We want to find the pressure at which the mean nearest-neighbour distance of NaNbSO2 (P4/mmm) reaches 2.2208 Å, within 0.0040 Å. To answer this, we run calculations with PBEsol in VASP. Only the settings 0, 5, 10, 15 and 20 GPa are open to us for calculations.

We begin with a run at 20 GPa, which gives 2.1470 Å. The current value is too low, and pressure usually brings the atoms closer together. The next setting is therefore 15 GPa. It returns 2.1629 Å. The last two runs suggest, by a straight line, that the target lies at about −3.2 GPa. We therefore run at 0 GPa, the closest available choice, and get 2.2236 Å. Since the value is within the tolerance, the search ends.

To keep track of the steps, the table below sets out every run in the order in which it happens.

```
pressure (GPa)  mean nearest-neighbour distance (Å)
20                                           2.1470
15                                           2.1629
0                                            2.2236
```